This part of the data set looks for a crystal among 11 crystals of three elements whose maximum zone-centre phonon frequency without LO shift is 649.1 cm⁻¹, to within 30.0 cm⁻¹. Candidates are calculated one after the other with PET-MAD-S 1.6 in UPET.

For every candidate, the mean atomic mass is known in advance and is listed in the following table.

| candidate | structure | mean atomic mass (u) |
|---|---|---|
| ZrNb3N4 | I4/mmm | 53.2 |
| TeSO6 | R-3 | 32.0 |
| AlIn3N4 | Cmmm | 53.4 |
| InBN2 | P3m1 | 38.4 |
| Ba2SrS3 | Immm | 76.4 |
| Re3MoO12 | P4/mmm | 52.9 |
| InAuSe2 | R3m | 117.4 |
| CuInS2 | I-42d | 60.6 |
| ZrTa6C7 | C2/m | 90.1 |
| Ca6As3P | R-3m | 49.6 |
| Cd3SbP | Pmm2 | 98.0 |

Earlier results for crystals of three elements show that those with a higher mean atomic mass mostly have a lower maximum zone-centre phonon frequency without LO shift, and this guided the choice of candidates. For InBN2, the first crystal tried, the result is 1157.7 cm⁻¹. Since the value lies above the target, the search moves to a higher mean atomic mass and takes ZrTa6C7 (90.1 u), which yields 636.8 cm⁻¹. The calculation for ZrTa6C7 gives 636.8 cm⁻¹, which meets the target, so the search ends here after two runs.